Locating the thickness of a hydrogen-capped film with (0001) faces at which Si (P6_3/mmc) reaches a target ionisation energy

This section determines the thickness of a hydrogen-capped film with (0001) faces that gives Si (P6_3/mmc) an ionisation energy of 4.460 eV, within 0.007 eV, from PBEsol calculations in Quantum ESPRESSO. The crystal structures come from a prior relaxation with PBE. The available settings are limited to 9.5, 12.7, 15.9 and 19.1 Å.

The search begins at 12.7 Å, which gives 4.530 eV. The result lies above the target, so we probe 9.5 Å to see which way the value moves. This run gives 4.605 eV. We switch to the opposite side with a run at 15.9 Å, because the last step moves away from the target. The result is 4.486 eV. The last step went the right way but not far enough, so we continue to 19.1 Å. This gives 4.457 eV. This lies within the tolerance of the target, and the search ends here.